This search covers 14 crystals of two elements. The target mean nearest-neighbour distance is 2.909 Å, with a tolerance of 0.020 Å. One candidate at a time is calculated with AM05, using SIESTA 5.4.2.

The mean atomic mass of all candidates is already available. It is listed below.

| candidate | mean atomic mass (u) |
|---|---|
| Sc2Tl (P6_3/mmc) | 98.10 |
| PtSi (Pnma) | 111.58 |
| VZn3 (Cu3Au type) | 61.77 |
| GeBi3 (Cm) | 174.89 |
| Al3Ag (P-3m1) | 47.20 |
| MgS (P6_3mc) | 28.18 |
| Bi3P (Cm) | 164.48 |
| LiSi (Immm) | 17.51 |
| SiGe (I-4m2) | 50.36 |
| LiAg7 (Fm-3m) | 95.25 |
| TaV2 (cubic Laves) | 94.28 |
| ZnAu (CsCl type) | 131.18 |
| Si5Ge7 (Cm) | 54.07 |
| AlCu (R-3m) | 45.26 |

Within crystals of two elements, crystals with a higher mean atomic mass mostly show a larger mean nearest-neighbour distance. This comes from earlier results. It guides which candidate we try. The first candidate is PtSi. Its mean nearest-neighbour distance comes out at 2.434 Å. The value lies below the target. So the next candidate should have a higher mean atomic mass. We take GeBi3, whose mean atomic mass is 174.89 u. The result is 2.907 Å. The result lies within the tolerance. So this is the crystal sought.